Using PET-MAD-S 1.6 in UPET, we search 8 crystals of three elements for one with a Debye temperature of 413 K, allowing a deviation of 10 K. Candidates are calculated one at a time. The table below lists the mean atomic mass of each candidate, which is already known.

| candidate | mean atomic mass (u) |
|---|---|
| NaCdP (P6_3mc) | 55.46 |
| SnPb6Se7 (R-3m) | 136.76 |
| Ti4CN2 (I4/mmm) | 33.07 |
| Al5RhW2 (P4/mmm) | 75.69 |
| HfW3N4 (C2/m) | 98.25 |
| GaInN2 (P-4m2) | 53.14 |
| Zr4Nb3N7 (C2/m) | 52.98 |
| Ga6Sb5As (Cm) | 91.84 |

For crystals of three elements, a higher mean atomic mass has mostly gone together with a lower Debye temperature in earlier results, and this helps us decide which candidate to try. For Ga6Sb5As, the first candidate, the calculated Debye temperature is 261 K. The value falls short of the target, so we go to a lower mean atomic mass. For Al5RhW2 (mean atomic mass 75.69 u), the result is 415 K. This result meets the tolerance, so this crystal is the one we wanted.